The question addressed here is which strain along [11-20] under uniaxial stress brings the transverse strain of AgGaS2 (P3m1) to 2.968 %, to within 0.200 %, and it is answered by a series of PET-OMat-S calculations with UPET. The setup permits computations at -3, -1.5, +1.5 and +3 %, and no further settings are included in the series.

At +1.5 %, the starting point of the search, the result is -0.419 %. As the current result is too low and a crystal that is stretched in one direction usually shrinks across it, the search continues on the side this indicates, with -3 %. That run gives 3.526 %. The target lies between the results at -3 % and +1.5 %, so the next run is made at -1.5 %, between these two settings. It gives 3.088 %. That is close enough to the target, so the search stops at this point, having taken three runs. An interpolation between the calculated points indicates that the value would equal 2.968 % at roughly -1.40 %.